For ZnCdP2S6 (C2), we look for the biaxial strain in the (001) plane that brings the minimum direct gap to 3.28 eV, within 0.02 eV. Each run uses HSE06@PBE in GPAW. The structures we start from come out of an earlier relaxation with PBE+D3(BJ), not with the method used here. The settings we can actually compute are -2, -1, 0, +1 and +2 %, and that is the full list.

Our first try is at 0 %, and it comes out at 3.49 eV. That lands above the target. To see which way to go, we run a second time at −1 % and get 3.57 eV. We take a linear estimate through the last two runs: about +2.6 %. The nearest available setting, +2 %, gives 3.28 eV. Close enough: the result sits within the tolerance, so the search ends here.